The task is to find the strain along [1-100] under uniaxial stress at which the mean nearest-neighbour distance of InSe (R3m) reaches 2.6447 Å, within 0.0007 Å. r2SCAN+D3(BJ) calculations in VASP provide the answer. We can run calculations only at -2, -1, 0, +1 and +2 %.

The search begins at −2 %, which gives 2.6322 Å.
The current result is too low, and stretching a crystal usually moves its atoms apart. The search therefore tries 0 % next and obtains 2.6445 Å.
That result meets the tolerance, and the search ends after two runs.